The target is a density of states near the Fermi level of 0.77 states/eV per atom, within 0.04 states/eV per atom, and the candidates are 14 films that contain molybdenum. Calculations with PBEsol in the unnamed code are run for one of them at a time. From earlier calculations we already know the mean nearest-neighbour distance of every candidate. They are collected here.

```json
[
  {"candidate": "NbMoSi4(0001)", "crystal structure": "–", "film": "9 Å, Mo at the surface", "mean nearest-neighbour distance (Å)": 2.5084},
  {"candidate": "Nb2Mo3(110)", "crystal structure": "C2/m", "film": "12.7 Å", "mean nearest-neighbour distance (Å)": 2.6628},
  {"candidate": "TiNb2Mo3(110)", "crystal structure": "P4/mmm", "film": "4.5 Å", "mean nearest-neighbour distance (Å)": 2.5909},
  {"candidate": "Ta3Mo9As4N8(10-10)", "crystal structure": "–", "film": "7 Å, As at the surface", "mean nearest-neighbour distance (Å)": 2.2011},
  {"candidate": "CrW2MoN4(010)", "crystal structure": "Cm", "film": "5.7 Å", "mean nearest-neighbour distance (Å)": 2.0147},
  {"candidate": "TiMo(100)", "crystal structure": "Cmmm", "film": "9.4 Å", "mean nearest-neighbour distance (Å)": 2.5854},
  {"candidate": "WMo5(100)", "crystal structure": "P2/m", "film": "10.8 Å", "mean nearest-neighbour distance (Å)": 2.5739},
  {"candidate": "V6Mo(11-20)", "crystal structure": "R-3", "film": "11.1 Å", "mean nearest-neighbour distance (Å)": 2.4724},
  {"candidate": "TaWMo2(110)", "crystal structure": "Heusler", "film": "4.5 Å", "mean nearest-neighbour distance (Å)": 2.5804},
  {"candidate": "Ag2Mo3(100)", "crystal structure": "C2/m", "film": "13.6 Å", "mean nearest-neighbour distance (Å)": 2.5214},
  {"candidate": "Ni4Mo(101)", "crystal structure": "I4/m", "film": "8.9 Å", "mean nearest-neighbour distance (Å)": 2.4248},
  {"candidate": "Mo10S2O13(10-11)", "crystal structure": "–", "film": "10 Å, S at the surface", "mean nearest-neighbour distance (Å)": 2.0342},
  {"candidate": "AlMoSi(001)", "crystal structure": "–", "film": "8 Å, Al at the surface", "mean nearest-neighbour distance (Å)": 2.5860},
  {"candidate": "TiMoC2(11-20)", "crystal structure": "P-6m2", "film": "7.1 Å", "mean nearest-neighbour distance (Å)": 2.0093}
]
```

For films that contain molybdenum, earlier results suggest that where the mean nearest-neighbour distance is larger, the density of states near the Fermi level is mostly higher as well. That points us toward the next candidate.

The first candidate is NbMoSi4(0001), and its density of states near the Fermi level comes out as 0.64 states/eV per atom. The value falls short, so we go to TiNb2Mo3(110), whose mean nearest-neighbour distance of 2.5909 Å is larger. We obtain 1.51 states/eV per atom. Treating the last two results as lying on a straight line, we expect the target near a mean nearest-neighbour distance of 2.5207 Å. We take Ag2Mo3(100), whose mean nearest-neighbour distance of 2.5214 Å is closest, and get 0.70 states/eV per atom. If we draw a straight line through the last two results, the target falls at a mean nearest-neighbour distance of roughly 2.5274 Å. The closest candidate left is WMo5(100), at 2.5739 Å, which yields 0.62 states/eV per atom. The result for WMo5(100) went against the rule of thumb, away from the target. This shows the mean nearest-neighbour distance is not the whole story, and the search continues. Since the value is too low, we pick a candidate with a larger mean nearest-neighbour distance. That is AlMoSi(001), at 2.5860 Å, which yields 0.74 states/eV per atom. That matches the target of 0.77 states/eV per atom, so this crystal is the one sought.